The question was what pressure brings the lattice parameter c of AlGaB2N4 (P-6m2) to 11.3014 Å, give or take 0.0500 Å. I searched for the answer with PBE+D3(BJ) in VASP. The settings available to me are 0, 1, 2 and 4 GPa, and nothing in between.

Starting at 2 GPa, I got a value of 11.7573 Å.
The value so far was too high. Since pressure usually shortens the lattice parameters, I knew which side to go to, and the next run at 4 GPa gave 11.3272 Å.
Close enough to the target, so I stopped here.